# Screening of crystals of space group P-3m1 that contain rhodium for Grüneisen parameter

The task is to identify which of 8 crystals of space group P-3m1 that contain rhodium has a Grüneisen parameter of 1.76, within 0.01. The Grüneisen parameter is calculated for one candidate at a time with PET-OMAD-S in UPET.

Values of the Debye temperature from earlier calculations are available for all candidates and are tabulated below.

```
candidate	elastic Debye temperature (K)
Sc3AuRh2	261.26
Al3Co2Rh	544.17
Be2AlRh3	500.05
Sc3Au2Rh	265.30
Al3Rh2Ru	518.14
RhRu	497.83
BeAl2Rh3	496.20
Al3RhRu2	513.62
```

For crystals of space group P-3m1 that contain rhodium, earlier results indicate that the Grüneisen parameter is mostly smaller where the Debye temperature is higher. This trend is used to select the next candidate.

1. A first calculation, for BeAl2Rh3, gives 1.84.
2. Since the result exceeds the target, the next candidate should have a higher Debye temperature. This is Al3Co2Rh (544.17 K), which gives 1.75.

This crystal meets the target of 1.76 within the tolerance and is the one sought.